The task is to find, among 10 crystals that contain magnesium, one with a Debye temperature of 208.3 K, within 20.0 K. Candidates are calculated one by one with PET-OMat-S in UPET. The mean atomic mass of each candidate is already known:

```
candidate          mean atomic mass (u)
MgCdSeS (P3m1)                     61.9
Mg2VO3 (Immm)                      24.6
Mg2Cd2Te3Se (C2)                   91.9
Mg8Te3Se4S (P3m1)                  57.8
Mg2Cd2Te3S (Pmm2)                  86.0
Mg3FeS8 (R-3)                      32.1
SrMgZnN2 (P2/m)                    41.1
Mg6SiGe2 (Immm)                    35.5
LaPr3Mg8 (P-4m2)                   63.0
MgGaB2C2 (Pmm2)                    23.3
```

In crystals that contain magnesium, the Debye temperature is mostly lower where the mean atomic mass is higher. Earlier results show this, and we use it to choose. First candidate: Mg2VO3, giving 786.6 K. The result is above the target. So the next pick is Mg2Cd2Te3Se, with a higher mean atomic mass of 91.9 u. It gives 175.3 K. Linear estimate from the last two results: a mean atomic mass of about 88.3 u. The nearest remaining candidate is Mg2Cd2Te3S (86.0 u). Result: 186.2 K. The value falls short. The choice moves to a lower mean atomic mass: LaPr3Mg8, at 63.0 u. It gives 216.4 K. This is the crystal that was sought.